The question was which of 14 sheets that contain selenium had an energy above the bulk of 0.29 J/m², within 0.01 J/m². I calculated the energy above the bulk for one candidate at a time with r2SCAN+D3(BJ) in GPAW. The table below lists the layer spacing of each candidate, taken from earlier calculations.

```
candidate,form,layer spacing (Å)
GaInSe2,3 layers,8.2802
Mo2Se3S,2 layers,6.3933
Ga3InSe4,2 layers,8.1884
WSe2,2 layers,6.5469
CdSnTeSe,3 layers,8.2018
GaIn2SeS3,2 layers,12.8225
Mo2SeS3,2 layers,6.2054
Hf2TeSeS2,2 layers,6.3082
NbGaSe2S2,2 layers,5.9598
VSe2,5 layers,6.1941
HfSe2,2 layers,6.2385
ZrSn3Se8,2 layers,6.2333
AlSe,2 layers,8.2328
BiSbTeSe2,2 layers,9.9056
```

Among sheets that contain selenium, earlier results showed layer spacing and energy above the bulk mostly moving in opposite directions: a larger layer spacing usually meant a lower energy above the bulk. This guided the choice. The first candidate was Mo2SeS3, and its energy above the bulk came out as 0.45 J/m². Too high, so I moved to a larger layer spacing and tried BiSbTeSe2, whose layer spacing is 9.9056 Å. The result was 0.33 J/m². Since the value was too high, I went for GaIn2SeS3, with a larger layer spacing of 12.8225 Å. It came out at 0.29 J/m². That was within the tolerance of the target, so this crystal was the one I was looking for.